In this example we search 15 crystals that contain strontium for a maximum zone-centre phonon frequency without LO shift of 180.61 cm⁻¹, allowing 20.00 cm⁻¹, and we calculate the maximum zone-centre phonon frequency without LO shift of one candidate at a time with PBE in VASP. Before starting, we list the volume per atom of each candidate, which is known from earlier calculations.

```
candidate   structure  volume per atom (Å³)
SrF2             Pnma                  15.4
Sr2InAgO4      P4/mmm                  18.2
SrTiO3            R3m                  12.3
Sr2ZrPbO6      P4/mmm                  15.1
SrHfAl2O6         R32                  10.5
BaSrHf2O6       Fm-3m                  14.5
SrSi             Cmcm                  27.8
Sr2SO            R-3m                  22.4
BaSrTiSnO6       Pmmm                  13.4
SrBe3O4         P-62c                  10.4
Sr2CaMoO6       Fm-3m                  14.4
SrCl2        fluorite                  29.2
BaSrO2         P4/mmm                  20.1
Sr3SbN          Pm-3m                  28.4
SrCaZr2O6      P4/mmm                  14.4
```

Earlier results for crystals that contain strontium show that those with a larger volume per atom mostly have a lower maximum zone-centre phonon frequency without LO shift, and this guides our choice among the candidates.

The search opens with Sr2ZrPbO6, whose calculated maximum zone-centre phonon frequency without LO shift is 747.52 cm⁻¹. Since the result is too high, SrCl2 comes next. Its volume per atom of 29.2 Å³ is larger. The calculation gives 170.85 cm⁻¹. Since this is within the tolerance of the target, this crystal is the one we were looking for.